The task is to find, among 15 yttrium-doped crystals, one with a change in volume per atom of 2.43 %, within 0.30 %. Candidates are calculated one by one with PET-OMat-S in UPET 0.3.1. Earlier calculations give the distance to the site's neighbours of each candidate:

| candidate | crystal structure | defect | mean distance to neighbours (Å) |
|---|---|---|---|
| La2TaNbO8 | P2 | Y-doped, cell of 24 atoms | 2.44 |
| BaSrZn2Ge2 | P-6m2 | Y-doped, cell of 24 atoms | 3.41 |
| Al2SiO5 | Pnma | Y-doped, cell of 32 atoms | 2.20 |
| ZrMo2 | cubic Laves | Y-doped, cell of 24 atoms | 3.22 |
| ScHf3 | P6_3/mmc | Y-doped, cell of 24 atoms | 3.22 |
| Ca2WMoO8 | I-4 | Y-doped, cell of 24 atoms | 2.39 |
| ZrO2 | P4_2/nmc | Y-doped, cell of 24 atoms | 2.28 |
| ZrHfO4 | P2_1 | Y-doped, cell of 24 atoms | 2.28 |
| ScNbO4 | P2/c | Y-doped, cell of 24 atoms | 2.26 |
| La2SO2 | P-3m1 | Y-doped, cell of 30 atoms | 2.30 |
| In2S3 | R-3c | Y-doped, cell of 30 atoms | 2.73 |
| Zn3CdO4 | Cm | Y-doped, cell of 32 atoms | 2.17 |
| CaCdF4 | P4/mmm | Y-doped, cell of 24 atoms | 2.29 |
| ZrNbO4 | P-4m2 | Y-doped, cell of 24 atoms | 2.25 |
| KCuH3 | I4/mcm | Y-doped, cell of 40 atoms | 2.43 |

In yttrium-doped crystals, the change in volume per atom is mostly smaller where the distance to the site's neighbours is larger. Earlier results show this, and we use it to choose.

Start with Y-doped ZrMo2. Result: 0.94 %.

Since the result is too low, the next candidate has a smaller distance to the site's neighbours. This is Y-doped La2TaNbO8, with 2.44 Å. Its result: -2.57 %.

With Y-doped La2TaNbO8 the result got worse, not better. So the distance to the site's neighbours is not the whole story. The search continues. Since the result is too low, the next candidate has a smaller distance to the site's neighbours. This is Y-doped Zn3CdO4, with 2.17 Å. Its result: 2.55 %.

This is the crystal that was sought.